This search looks for the biaxial strain in the (001) plane that brings the birefringence of SrCaTi2O6 (I-42m) to -0.055, to within 0.004, using PBEsol calculations in the unnamed code. The workflow accepts -3.6, -2.4, -1.2 and 0 % as settings and no others.

At 0 %, the first run yields 0.015. With the first run at an end of the range and its value too high, only one direction is left to explore. The workflow continues with −2.4 %: -0.030.

From the last two runs, a linear estimate places the target at about −3.7 %. At −3.6 %, the nearest setting available, the result is -0.056. This is within the tolerance of the target, and the search ends after three runs.